### Finding the biaxial strain in the (001) plane that gives Ti3Sn (Cu3Au type) its target minimum optical phonon frequency

We want the biaxial strain in the (001) plane at which the minimum optical phonon frequency of Ti3Sn (Cu3Au type) comes to 148 cm⁻¹, give or take 1 cm⁻¹. Calculations with PET-OMat-S in UPET should tell us. Keep in mind that the calculations can only be done at -1.6, -0.8, 0, +0.8 and +1.6 %.

We start at +0.8 % and get 143 cm⁻¹. That is too low, and one run does not show which way to move, so the second run goes at +1.6 %. It gives 148 cm⁻¹. Close enough to the target of 148 cm⁻¹, so we are done after two runs.